The objective is to find, among 11 crystals that contain niobium, a crystal whose longitudinal speed of sound is 9.24 km/s within 0.20 km/s. Each candidate is calculated separately with r2SCAN in the unnamed code.

The table below lists the known mean atomic mass for each candidate.

| candidate | mean atomic mass (u) |
|---|---|
| Ta2NbVC2 (P3m1) | 88.30 |
| Li2TaNbO6 (R3) | 38.37 |
| TaNbMo (P3m1) | 123.27 |
| NbRu4Mo (C2/m) | 98.86 |
| TiNbN2 (P-6m2) | 42.20 |
| HfNbV2N4 (P-6m2) | 53.66 |
| NbB2 (P6/mmm) | 38.18 |
| Hf2TaNbC4 (P4/mmm) | 84.86 |
| YNbO4 (P2/c) | 40.97 |
| Nb3Bi (Pm-3n) | 121.92 |
| Nb3MoN4 (P-6m2) | 53.84 |

The selection relies on a trend seen in earlier results for crystals that contain niobium: those with a higher mean atomic mass mostly have a lower longitudinal speed of sound. The first candidate is NbRu4Mo, whose longitudinal speed of sound comes out as 5.89 km/s. Since the result falls short of the target, the next candidate should have a lower mean atomic mass. This is NbB2 (38.18 u), which gives 9.18 km/s. The crystal sought has thus been found after two runs.